## The biaxial strain in the (0001) plane required for a chosen mean nearest-neighbour distance in Hf2TaSe3S3 (P3m1)

The problem is to find the biaxial strain in the (0001) plane at which the mean nearest-neighbour distance of Hf2TaSe3S3 (P3m1) reaches 2.535 Å, within 0.001 Å. Calculations with PBE+D3(BJ) in GPAW 26.7.0 are used to answer it. The search is restricted to the settings at which runs can be performed, namely -3.6, -2.4, -1.2 and 0 %.

At -1.2 %, the initial run gives 2.550 Å. Because stretching a crystal usually moves its atoms apart, a result that is too high tells us on which side of the current setting to look. The next run uses -2.4 % and yields 2.543 Å.

Drawing a straight line through the two most recent points, we expect the target at roughly -3.8 %. The closest setting we can use is -3.6 %. It gives 2.535 Å. The result is within the tolerance, so the target of 2.535 Å is met and no further runs are needed.